This section seeks the pressure at which ZrGeO4 (I4_1/a) attains a minimum direct gap of 4.296 eV, to within 0.010 eV, using PBEsol as implemented in VASP 6.6.1. Calculations are available only at 0, 5, 10 and 15 GPa, so the answer can be given only in terms of these settings.

The first run, at 0 GPa, gives 4.011 eV.

With the first run at one end of the range producing a value that was too low, only settings lying on one side were left to examine. Of these, 5 GPa came next, and the result was 4.115 eV.

A straight line through the last two runs reaches the target at about 13.7 GPa. The nearest available setting is 15 GPa, which gives 4.298 eV.

With this value inside the tolerance, the search is complete, having taken three runs in total.